**Search over the biaxial strain in the (111) plane for a target in-plane stress of RbSnBr3 (cubic perovskite)**

The aim is an in-plane stress of −0.08 GPa for RbSnBr3 (cubic perovskite), within 0.02 GPa. The biaxial strain in the (111) plane required is searched for with PBE in VASP. No settings other than -1, -0.5, +0.5 and +1 % were considered in the runs.

Starting at −1 %, a value of −0.19 GPa is obtained. The result is too low, and more stretching needs more tensile stress. The next setting is therefore +0.5 %, for which 0.09 GPa is obtained. A straight line through the last two runs reaches the target at about −0.41 %. The nearest available setting, −0.5 %, gives −0.09 GPa. With this, the tolerance is satisfied. In total, three runs were made.

The table below gives every run in the order performed.

```
strain (%)  in-plane stress (GPa)
−1                          −0.19
0.5                          0.09
−0.5                        −0.09
```